The aim is a Debye temperature of 1056.7 K for BP (wurtzite), within 0.8 K, and the setting to vary is the strain along [0001] under uniaxial stress. Each run is a PBEsol calculation in Quantum ESPRESSO 7.5. Runs are possible at 0, +1, +2 and +3 %, and at no other settings.

To start, I take 0 % and get 1066.4 K. My first run used a setting at one end of the range, and the value came out too high. That leaves settings on one side only, so I try +2 % next, which gives 1056.3 K. That meets the target 1056.7 K within the tolerance, and I stop.